I looked for the share of Sn replaced by Ge at which the longitudinal speed of sound of Si3Sn (P3m1) comes to 7.11 km/s, within 0.06 km/s, using r2SCAN in the unnamed plane-wave code. The available settings for runs are 0, 33.3, 66.7 and 100 %, and no others.

The first run, at 100 %, gives 7.53 km/s. With the first run at the limit of the range giving a value that was too high, every remaining setting lies on one side of it. Next in line was 66.7 %, which gave 7.11 km/s. The result is within the tolerance. The search is finished after two runs.